# Dependence of the surface energy of Bi (R-3m) on the thickness of a film with (10-11) faces

The aim here is to find the thickness of a film with (10-11) faces that gives Bi (R-3m) a surface energy of 0.24 J/m² within 0.01 J/m². All calculations were done with PBE in VASP 6.6.1. Only 7.5, 11.3, 15.1 and 18.9 Å can be used as settings.

The first run, at 15.1 Å, gives 0.30 J/m². The first result exceeds the target. To find out which way to go, I made a second run at 11.3 Å and obtained 0.27 J/m². That moved the result toward the target without reaching it, so the next run was further along, at 7.5 Å. It yields 0.24 J/m². This is within the tolerance of the target, so I stopped the search here.